## Finding a crystal with a given Debye temperature among crystals of space group Cmmm

The question is which of 10 crystals of space group Cmmm has a Debye temperature of 289 K, within 20 K. The Debye temperature is calculated for one candidate at a time, with PET-OMat-S in UPET.

The table below gives the mean nearest-neighbour distance for each candidate. These values come from earlier calculations.

```
candidate    mean nearest-neighbour distance (Å)
HfGeO4                                      1.96
In4SbAs2P                                   2.83
MnPd7                                       2.74
Al6Co2NiRu3                                 2.54
Nb3MoO8                                     2.05
VMnO4                                       1.93
TaNb                                        2.86
NiCu2Pt                                     2.60
CaAg2Pt3                                    2.76
GaIn3                                       3.19
```

We use a rule from earlier results for crystals of space group Cmmm. In these crystals, the Debye temperature mostly falls as the mean nearest-neighbour distance rises. So a larger mean nearest-neighbour distance points to a lower Debye temperature.

GaIn3 is the first candidate. It gives a Debye temperature of 117 K. The value is too low. We therefore choose a crystal with a smaller mean nearest-neighbour distance. That crystal is In4SbAs2P, with 2.83 Å. It gives 200 K. A linear estimate suggests a mean nearest-neighbour distance of about 2.44 Å. No remaining candidate is closer to this than Al6Co2NiRu3, at 2.54 Å. The calculation gives 533 K. The result is too high. The search moves to a larger mean nearest-neighbour distance. The next candidate is CaAg2Pt3, at 2.76 Å. It yields 237 K. Drawing a straight line through the two latest results gives a mean nearest-neighbour distance of about 2.72 Å. The nearest candidate left is MnPd7, with a mean nearest-neighbour distance of 2.74 Å. Its result is 285 K. The value meets the target of 289 K. The search ends with this crystal.